Among 9 crystals that contain barium, we look for a volume per atom of 17.70 Å³, allowing 0.30 Å³. Candidates are calculated one after another with MACE-MPA-0 in MACE.

The table below gives the known mean atomic mass of every candidate.

```
candidate      structure  mean atomic mass (u)
Ba2CaHf3O9          Amm2                 66.28
Ba3HfPb2O9        P4/mmm                 76.59
Ba6AlGaO10         I-42m                 60.04
Ba4HfSnPb2O12     P4/mmm                 72.65
BaSrScNbO6            R3                 45.88
Ba2LaSbO6            R-3                 63.13
Ba2ZnWO6           Fm-3m                 61.99
Ba4SrO5             I4/m                 71.69
BaSrHf2S6          P-6m2                 77.43
```

In earlier results for crystals that contain barium, candidates with a higher mean atomic mass were mostly those with a larger volume per atom. This informs which one we try next.

Our first calculation, for BaSrHf2S6, yields 25.61 Å³.

The value is above the target. The next candidate should have a lower mean atomic mass. Ba6AlGaO10 has 60.04 u, and it gives 17.91 Å³.

This crystal is the one we were looking for, and the search ends here after two runs.